# Search among films that contain phosphorus for a target surface energy

Which of 11 films that contain phosphorus has a surface energy of 2.3 J/m², within 0.1 J/m²? Candidates are calculated one after another with MACE-MPA-0+D3(BJ) in MACE 0.3.16. For each candidate, the mean nearest-neighbour distance from previous calculations is shown in the table below.

| candidate | crystal structure | film | mean nearest-neighbour distance (Å) |
|---|---|---|---|
| Ga2In3As3P2(11-20) | R3m | 4.2 Å | 2.445 |
| In5Sb2AsP2(11-20) | R3m | 4.4 Å | 2.604 |
| Al3SbAsP(010) | Cm | 8.2 Å | 2.398 |
| TaAsP(100) | C2/m | 16.1 Å | 2.528 |
| SrCaPCl(110) | P4/mmm | 6.1 Å | 2.874 |
| Al5As3P2(11-20) | R3m | 5.9 Å | 2.368 |
| GaAlP2(100) | Pmn2_1 | 3.8 Å | 2.304 |
| P3N5(100) | Imm2 | 3.9 Å | 1.597 |
| Ga3SbP2(010) | Imm2 | 12.2 Å | 2.391 |
| TaNbP2(010) | Pc | 14.1 Å | 2.458 |
| BP(110) | zinc blende | 9.6 Å | 1.902 |

The choice is guided by a trend seen in earlier results for films that contain phosphorus: as the mean nearest-neighbour distance rises, the surface energy mostly falls. First, Ga3SbP2(010) is calculated. Its surface energy is 1.0 J/m². The result is too low. BP(110), whose mean nearest-neighbour distance is smaller at 1.902 Å, follows and gives 2.2 J/m². With two runs made in total, this crystal is identified as the one sought.